## Search among crystals of four elements for a chosen Fermi velocity

This entry searches 12 crystals of four elements for a Fermi velocity of 4.26 ×10⁵ m/s, within 0.08 ×10⁵ m/s. Each candidate is calculated in turn with r2SCAN in Quantum ESPRESSO. The geometries used here come from an earlier relaxation with PBEsol. Known values of mean atomic mass for the candidates:

```
candidate  structure  mean atomic mass (u)
NbCoIrRu        Pmmm                 111.3
TiTaCN          P3m1                  63.7
ScZrTaV         Pmm2                  92.0
ScMnCoMo        P4mm                  63.7
FeCoNiPt        Pmmm                  92.1
ScAlCdAu       F-43m                  95.3
FeNiPdPt        Pmmm                 104.0
MnCoPdPt        Pmmm                 103.8
TiVCN           P3m1                  31.2
TaVCN           P3m1                  64.5
MnFeNiPt        P4mm                  91.1
MnCoNiPd        Pmm2                  69.7
```

Earlier results for crystals of four elements show that a higher mean atomic mass mostly goes with a higher Fermi velocity. This guides the choice of candidates. The first run is for TaVCN. Its Fermi velocity is 2.92 ×10⁵ m/s. The result is below the target. The next candidate should have a higher mean atomic mass. MnFeNiPt, at 91.1 u, gives 4.61 ×10⁵ m/s. Above the target. The search turns to MnCoNiPd, whose mean atomic mass is 69.7 u, a lower value. Its result is 4.30 ×10⁵ m/s. The search ends with this crystal, after three runs. Its result is within the tolerance.